Among 8 crystals that contain selenium, the task is to find one with a minimum direct gap of 1.528 eV, within 0.040 eV. Candidates were run with PBE in Quantum ESPRESSO, one by one. The table lists the formation energy of the candidates, as obtained in earlier calculations.

```
candidate	formation energy (eV/atom)
ZnPb4Se4S (I4mm)	-0.4886
Mg8Te3Se4S (P3m1)	-1.1074
Mg5Se2S3 (R3m)	-1.3498
Mg5HgTe4Se2 (P3m1)	-0.8539
Mg2Cd2TeSe3 (Cm)	-0.8530
Mg5Te3Se2 (R3m)	-1.0044
Pb2SeS (Pmm2)	-0.5527
SnPSe3 (P2_1/c)	-0.2529
```

Within crystals that contain selenium, the formation energy and the minimum direct gap have mostly moved in opposite directions in earlier results: a higher formation energy, a smaller minimum direct gap. That helps decide where to look. The first candidate is SnPSe3, whose minimum direct gap comes out at 1.442 eV. Too low, so we looked for a lower formation energy. The choice is ZnPb4Se4S, whose formation energy is −0.4886 eV/atom, and the result is 0.816 eV. Here ZnPb4Se4S moved the result away from the target, against expectation from the rule of thumb. The formation energy alone does not settle it, and we go on. Since the value is too low, the next candidate should have a lower formation energy. That is Mg2Cd2TeSe3, at −0.8530 eV/atom, and it yields 1.000 eV. Below the target, so the search turns to a lower formation energy. For Mg8Te3Se4S, with a formation energy of −1.1074 eV/atom, the result is 1.540 eV. The search is finished: this is the crystal that was sought, found after four runs.